The goal is a Young's modulus of 116.17 GPa, with a tolerance of 20.00 GPa, among 14 crystals that contain carbon. We work through them one by one with PET-OMat-S calculations in UPET. Each candidate's volume per atom is already known from earlier calculations, and the table shows them.

```
candidate          volume per atom (Å³)
Si3Ge3Sn2C2 (Cm)                   19.1
KIn2SbC (P4mm)                     28.7
HfTi2C3 (P-3m1)                    11.0
TaVMoC2 (R3m)                      11.6
Nb2AlC (P6_3/mmc)                  14.8
ZrTi2MoC4 (C2/m)                   10.9
ZrHf2BCN (Pm)                      12.9
Si5GeC4 (Cm)                       12.5
GePb2C (R3m)                       26.1
SiGeC14 (Imm2)                      7.1
NbRu4MoC6 (P-6m2)                  10.2
Hf2TiCN2 (Imm2)                    11.3
Zr8C3N5 (C2/m)                     12.5
TaNbC (P2_1/m)                     14.1
```

The choice is guided by earlier results for crystals that contain carbon, in which a larger volume per atom mostly came with a lower Young's modulus.

1. So we try HfTi2C3 first, and the Young's modulus is 397.88 GPa.
2. Since that's too high, we look for a larger volume per atom. For Si3Ge3Sn2C2 the volume per atom is 19.1 Å³, and the result is 127.65 GPa.

That is within the tolerance, so this crystal is the one we were looking for, found after two runs.